We determine, with PBE calculations in SIESTA, the biaxial strain in the (100) plane that brings the volume per atom of ZrHfGe2O8 (P2) to 12.81 Å³ within 0.01 Å³. The available settings are limited to -1, -0.5, 0, +0.5 and +1 %.

A first calculation at 0 % gives 12.87 Å³. So far the value is too high. The next setting, -1 %, is chosen on the side indicated by the fact that stretching a crystal usually gives it more volume, and it gives 12.76 Å³.

The last two runs, joined by a straight line, point to about -0.55 %. At -0.5 %, the nearest available setting, the result is 12.81 Å³. This run is within the tolerance, and the search concludes after three runs.